Finding the thickness of a film with (10-10) faces at which Sr2MgH6 (P-3m1) reaches a target electron affinity

The question is at which thickness of a film with (10-10) faces the electron affinity of Sr2MgH6 (P-3m1) reaches 1.268 eV, within 0.005 eV. We answer it with PBEsol calculations in GPAW. Any run has to use one of 4.7, 9.4, 14.1 and 18.7 Å. Settings in between are not available.

We start at 9.4 Å and get 1.239 eV.

That is too low. One run does not tell us which way to go, so we try 4.7 Å next and get 1.266 eV.

The result matches 1.268 eV within the tolerance, which ends the search after two runs.